Among 14 crystals of space group Immm, we look for one with a maximum zone-centre phonon frequency without LO shift of 907 cm⁻¹ within 30 cm⁻¹. The maximum zone-centre phonon frequency without LO shift is calculated for one candidate at a time with PBE in CP2K.

For each candidate, the mean nearest-neighbour distance has been calculated before. These values are summarised in the table that follows.

| candidate | mean nearest-neighbour distance (Å) |
|---|---|
| Si2SnCO8 | 1.70 |
| CuPd3Sn2 | 2.72 |
| Al6Co2Pt | 2.46 |
| CoRu2Si6 | 2.32 |
| HfSi2 | 2.69 |
| Si2GeSnO8 | 1.84 |
| Ti2NbCN2 | 2.15 |
| TiSi2SnO8 | 1.85 |
| ZrTaSi2 | 2.65 |
| Zr2HfTiO8 | 2.03 |
| CoPd2Si6 | 2.37 |
| Sc2InN3 | 2.25 |
| AuPd2 | 2.83 |
| Lu2InN3 | 2.36 |

The choice of candidates is guided by earlier results for crystals of space group Immm. In these, the maximum zone-centre phonon frequency without LO shift is mostly lower when the mean nearest-neighbour distance is larger. The search starts with Lu2InN3, which gives 511 cm⁻¹. Since the value is too low, Si2GeSnO8 is taken next for its smaller mean nearest-neighbour distance of 1.84 Å. The result is 842 cm⁻¹. A linear estimate gives a mean nearest-neighbour distance of about 1.74 Å. Among the remaining candidates, Si2SnCO8 comes closest at 1.70 Å. It gives 922 cm⁻¹. This value is within the tolerance. The search ends with this crystal, after three runs.